The mean nearest-neighbour distance of NbWO4 (Cmmm) was to be brought to 2.0099 Å, within 0.0020 Å, by choice of the biaxial strain in the (001) plane. The runs used PBE in VASP 6.6.1. The set of settings was fixed in advance at 0, +1, +2 and +3 %, so runs could be made at these values only.

The run at +2 % came first and gave 2.0354 Å.

So far the value had been too high. It is known that stretching a crystal usually moves its atoms apart. On that basis 0 % was chosen next, and it gave 2.0092 Å.

The value lay within the tolerance, which ended the search.